This section identifies which of 9 crystals that contain cobalt has a density of 4.020 g/cm³, within 0.200 g/cm³. The density is calculated for one candidate at a time with PET-OMat-S in UPET.

For each candidate, the mean atomic mass is available in advance:

```
candidate   structure  mean atomic mass (u)
TiCoF6         P4/mmm                  27.6
AlCoAg           I4mm                  64.6
CoMo2          I4/mcm                  83.6
CoNi3Si4           R3                  43.4
Mg2CdCo3O6       P3m1                  36.2
CoP           WC type                  45.0
Co2CuO4        spinel                  35.1
TiV3Co4Si4         Pm                  45.7
HfCo        CsCl type                 118.7
```

Earlier results for crystals that contain cobalt show that those with a higher mean atomic mass mostly have a higher density. This trend guides the choice of candidates.

Calculated first, HfCo has a density of 12.518 g/cm³.

The value lies above the target. The search therefore moves to Co2CuO4, with a lower mean atomic mass of 35.1 u, and obtains 6.101 g/cm³.

Since the result is too high, TiCoF6 is chosen next for its lower mean atomic mass (27.6 u). Its calculation yields 2.975 g/cm³.

The search ended without a match. The results so far and the rule that guided the search place the wanted crystal at a mean atomic mass between 27.6 u and 35.1 u, but none of the untried candidates lies in that range. The closest result was that of TiCoF6, at 2.975 g/cm³.